Given 11 crystals that contain nitrogen, we look for one whose longitudinal speed of sound equals 6.9 km/s within 0.1 km/s, calculating candidates one by one with PBEsol in VASP 6.6.1. The candidates and their known mean atomic masses:

```
candidate  structure  mean atomic mass (u)
Hf2TiTaN4      I-4m2                    80
AgNO3            R3c                    34
YScIn2N4        Pmmm                    52
TiSi5N8        F-43m                    21
Ga2InN3         Immm                    49
YScInN3         Pmmm                    48
Zr2TiNbN4      P-6m2                    47
NaPN2          I-42d                    20
Nb2SN       P6_3/mmc                    58
Zr3Ge3N8        R-3m                    43
Ta3NbN2         P3m1                   111
```

For crystals that contain nitrogen, earlier results indicate that the longitudinal speed of sound is mostly lower where the mean atomic mass is higher. The choice of candidates follows this trend.

1. A first calculation, for NaPN2, yields a longitudinal speed of sound of 8.9 km/s.
2. The result exceeds the target. We therefore choose Zr3Ge3N8, whose mean atomic mass is higher (43 u), and obtain 7.1 km/s.
3. Linear estimate from the last two points: a mean atomic mass of about 46 u. The closest remaining candidate is Zr2TiNbN4, at 47 u, which gives 8.2 km/s.
4. Contrary to the expected trend, Zr2TiNbN4 lies further from the target. The mean atomic mass alone does not decide the outcome, and we proceed. To bring the value down, we try Nb2SN, with a mean atomic mass of 58 u, which is higher. It returns 5.5 km/s.
5. From the last two results, a linear estimate gives a mean atomic mass of roughly 52 u. Among the candidates left, YScIn2N4 is nearest with 52 u. The result is 6.9 km/s.

This crystal is the one sought, and the search ends.